Search for the share of Se replaced by Bi that yields a specified density of states near the Fermi level in ZrTiSe4 (P2/m)

The aim is to identify the share of Se replaced by Bi for which the density of states near the Fermi level of ZrTiSe4 (P2/m) equals 0.47 states/eV per atom to within 0.01 states/eV per atom. This is addressed by calculations with the unnamed plane-wave code at the rVV10 level. The set of settings for which runs are possible is limited to 0, 6.25, 12.5 and 25 %.

Starting at 0 %, the calculation yields 0.31 states/eV per atom. Since the value at the extreme setting used first was too low, the search was continued on the only remaining side, with 12.5 %. A value of 0.47 states/eV per atom was obtained. This is within the tolerance of the target, 0.47 states/eV per atom, and the search was ended after two runs.